Screening crystals of space group I4_1/amd for a target maximum zone-centre phonon frequency without LO shift

Problem: which of 13 crystals of space group I4_1/amd has a maximum zone-centre phonon frequency without LO shift of 276 cm⁻¹, within 20 cm⁻¹? The maximum zone-centre phonon frequency without LO shift is calculated for one candidate at a time with PET-OMAD-S in UPET.

From earlier calculations we already have the mean nearest-neighbour distance for every candidate:

```
candidate	mean nearest-neighbour distance (Å)
LuNbO4	1.90
InPO4	1.66
ScInN2	2.23
YVO4	1.80
ZrCO4	1.52
TiNbC2	2.17
AlAg	2.81
LuVO4	1.80
SiGe2	2.40
BaLi4N2	2.09
MgHfN2	2.19
Al2Mo	2.61
LuTaO4	1.91
```

Since earlier results for crystals of space group I4_1/amd show that a larger mean nearest-neighbour distance mostly comes with a lower maximum zone-centre phonon frequency without LO shift, the mean nearest-neighbour distance serves as a guide. The first candidate is LuVO4, whose maximum zone-centre phonon frequency without LO shift comes out as 853 cm⁻¹. Too high, then. Next is Al2Mo, whose mean nearest-neighbour distance of 2.61 Å is larger, and it yields 387 cm⁻¹. The last two results, joined by a straight line, point to a mean nearest-neighbour distance of about 2.80 Å. Nearest among those left is AlAg (2.81 Å), which yields 289 cm⁻¹. Here we have found the crystal in question, and no further run is needed.